The density of states near the Fermi level of ZrTiSi2Ge2 (C2) is to be brought to 0.362 states/eV per atom, within 0.004 states/eV per atom, by choosing the share of Si replaced by Al. Each run is an r2SCAN calculation in the unnamed plane-wave code. All structures were first relaxed using PBEsol. The runs are restricted to 0, 8.33, 12.5 and 25 %, and no other settings are available.

We start at 8.33 % and obtain 0.341 states/eV per atom.

This is too low, and one run does not show which way to go, so a second run is made at 25 %. It gives 0.399 states/eV per atom.

A linear estimate from the last two runs puts the target near 14.4 %. We take the closest setting, 12.5 %, and obtain 0.360 states/eV per atom.

The target of 0.362 states/eV per atom is met at 12.5 % (0.360 states/eV per atom), after three runs.